Finding the biaxial strain in the (10-10) plane that gives Al4NiRu (R-3m) a chosen density

For Al4NiRu (R-3m), we look for the biaxial strain in the (10-10) plane at which the density comes to 4.57 g/cm³, within 0.01 g/cm³. Each run is a calculation with PET-OMat-S in UPET 0.3.1. Calculations are available only at the following settings: 0, +1, +2 and +3 %.

A first run at 0 % yields 4.61 g/cm³.
The value so far is too high. Since stretching a crystal usually lowers its density, the next setting should lie on the side this indicates, so we try +1 %. It gives 4.57 g/cm³.
That is close enough to 4.57 g/cm³, and the search stops after two runs.